### Selection of a crystal by Young's modulus from crystals of space group Fm-3m

This search looked for a crystal among 14 crystals of space group Fm-3m whose Young's modulus came to 137.2 GPa within 9.0 GPa, calculating each candidate in turn with PBE in the unnamed code. Before the search, the formation energy of each candidate was known from earlier calculations. The values were these.

| candidate | formation energy (eV/atom) |
|---|---|
| KScTi2O6 | -2.65 |
| Cu6PtAs | -0.04 |
| Sr2MgReO6 | -2.46 |
| KLaHf2O6 | -3.13 |
| KLaSn2O6 | -1.99 |
| Tl2WCl6 | -0.93 |
| NaYZr2O6 | -2.89 |
| Sr2MgBiO6 | -1.92 |
| Fe3Sn | 0.09 |
| Fe8CN | 0.04 |
| Ti6AgAu | -0.08 |
| Ba2ScSbO6 | -2.65 |
| Sc6Al2CN | -0.87 |
| Cs6TeSF2 | -1.62 |

Among crystals of space group Fm-3m, a higher formation energy had mostly gone with a lower Young's modulus in earlier results, and the candidates were chosen accordingly. Sr2MgReO6 was calculated first and gave 189.1 GPa. A result that high called for a higher formation energy. The next candidate, Cs6TeSF2, with a formation energy of -1.62 eV/atom, gave 21.9 GPa. A linear estimate through the last two results suggested a formation energy near -2.20 eV/atom. The nearest remaining candidate, KLaSn2O6 at -1.99 eV/atom, yielded 218.0 GPa. From the last two results, a straight line gave a formation energy of roughly -1.84 eV/atom for the target. Sr2MgBiO6, with -1.92 eV/atom, was nearest among those left and gave 134.5 GPa. The result matched the target of 137.2 GPa within the tolerance, so this crystal was the one sought.